Target: transverse strain of Ni3Pd (Cmmm) equal to 0.17 %, tolerance 0.03 %. Variable: strain along [001] under uniaxial stress. Method: MEAM. Program: LAMMPS. Runs are available only at the following settings: -1, -0.5, +0.5 and +1 %.

First run: setting +0.5 %, result -0.16 %. Because a crystal that is stretched in one direction usually shrinks across it, and the value obtained so far is too low, the search moves to -0.5 %. This run gives 0.16 %. This value lies within the tolerance around the target of 0.17 %, so the search stops here.